Pressure as a handle on the density of Y2Al8Co (P4/mmm)

The goal is a density of 4.307 g/cm³, within 0.030 g/cm³, for Y2Al8Co (P4/mmm). The setting to adjust is the pressure, and each run uses PBE in GPAW 26.7.0. You may choose from 0, 5, 10 and 15 GPa, and no other settings are possible.

A first calculation at 0 GPa yields 3.780 g/cm³. So far the result is too low, and it is known that pressure raises the density. The search therefore continues with 5 GPa and obtains 3.981 g/cm³. A straight line through the last two runs reaches the target at about 13.1 GPa. The nearest available setting is 15 GPa, which gives 4.313 g/cm³. The target of 4.307 g/cm³ is now met within the tolerance, and the search is complete.